**Pressure as a means to set the volume per atom of CF4 (C2/c)**

At which pressure does the volume per atom of CF4 (C2/c) come to 9.70 Å³, within 0.20 Å³? This is answered with r2SCAN+D3(BJ)-ATM in the unnamed plane-wave code. Values can be obtained at 0, 2, 4 and 8 GPa, but not in between.

The first run, at 0 GPa, gives 12.70 Å³.
So far the value is too high. It is known that pressure lowers the volume per atom. The search therefore moves to 4 GPa, which gives 10.11 Å³.
The result moved the right way, not far enough. The search goes on to 8 GPa, which gives 9.23 Å³.
The best available setting is 4 GPa, with 10.11 Å³. It is not within the tolerance of the target, 9.70 Å³. The target falls between the results of the neighbouring settings 4 GPa and 8 GPa. Interpolating linearly between them gives about 5.9 GPa.